The goal is to find the biaxial strain in the (111) plane at which the volume per atom for CaMgGe (half-Heusler) comes to 25.2 Å³, within 0.1 Å³. I ran r2SCAN calculations in GPAW 26.7.0 at several settings. Keep in mind that runs are only possible at -3, -2, -1 and 0 %, so the answer has to be one of those settings.

The first run, at -1 %, gives 25.5 Å³. The value so far is too high. Since stretching a crystal usually gives it more volume, the next setting to try is -3 %, which gave 24.9 Å³. Going by a straight line through the previous two points, the target should be near -2.0 %. At -2 %, the nearest setting on offer, the result is 25.2 Å³. That's within the tolerance, so the search is done.

Here are all the runs described above, in the order I ran them:

| strain (%) | volume per atom (Å³) |
|---|---|
| -1 | 25.5 |
| -3 | 24.9 |
| -2 | 25.2 |